Screening crystals of four elements by Young's modulus

Among 10 crystals of four elements, the aim is to find one with a Young's modulus of 215.2 GPa, within 7.0 GPa, by calculating the Young's modulus with SevenNet-l3i5 in SevenNet for one candidate after another. For each candidate, earlier calculations give the volume per atom shown in the table.

```
candidate   structure  volume per atom (Å³)
Al2Ga3InN6         Pm                 12.03
AuPdSnSb         P3m1                 22.41
HfTa3C2N2        P3m1                 11.68
MgZn4CdO6          Cm                 13.07
NbVSi3C5         P3m1                 11.42
ZrHfGe2O8          Pm                 11.85
CaCdS2O8         Amm2                 13.03
TiTa2V5C4        P3m1                 12.08
CaLiAlCu        F-43m                 18.11
HfNbVSi6           P2                 14.62
```

Since earlier results for crystals of four elements show a larger volume per atom mostly going with a lower Young's modulus, the candidates are chosen accordingly.

To begin with, AuPdSnSb is calculated and yields 43.8 GPa. With the result below the target, HfNbVSi6 is chosen for its smaller volume per atom of 14.62 Å³. It gives 178.0 GPa. Taking a straight line through the last two results, a volume per atom of about 12.46 Å³ should meet the target. This makes TiTa2V5C4, at 12.08 Å³, the next choice, and it gives 205.4 GPa. That is too low, so a crystal with a smaller volume per atom comes next: HfTa3C2N2, whose volume per atom is 11.68 Å³. It gives 252.9 GPa. Next, because the value is too high, comes Al2Ga3InN6, whose volume per atom of 12.03 Å³ is larger. Its result is 216.6 GPa. The crystal thus meets the target within the tolerance, and the search ended.